A search among crystals of space group Pnma that contain silicon for a given density

Which of 9 crystals of space group Pnma that contain silicon has a density of 7.622 g/cm³, within 0.300 g/cm³? The density is calculated for one candidate at a time, with WC in SIESTA 5.4.2.

The candidates and their known mean atomic masses are listed below.

<table>
<tr><th>candidate</th><th>mean atomic mass (u)</th></tr>
<tr><td>Ca2Si</td><td>36.08</td></tr>
<tr><td>NiSi</td><td>43.39</td></tr>
<tr><td>Pt2Si</td><td>139.41</td></tr>
<tr><td>PdSi</td><td>67.25</td></tr>
<tr><td>TiPtSi</td><td>90.34</td></tr>
<tr><td>TiNiSi</td><td>44.88</td></tr>
<tr><td>TiCoSi</td><td>44.96</td></tr>
<tr><td>PtSi</td><td>111.58</td></tr>
<tr><td>TiRuSi</td><td>59.01</td></tr>
</table>

For crystals of space group Pnma that contain silicon, earlier results link the mean atomic mass and the density. A higher mean atomic mass mostly means a higher density. The choice of candidates follows this rule.

Ca2Si is the first candidate. It gives 2.235 g/cm³. This is too low, so the next candidate has a higher mean atomic mass: PdSi, with 67.25 u. It gives 7.589 g/cm³. This crystal is the one we looked for. The search ends here.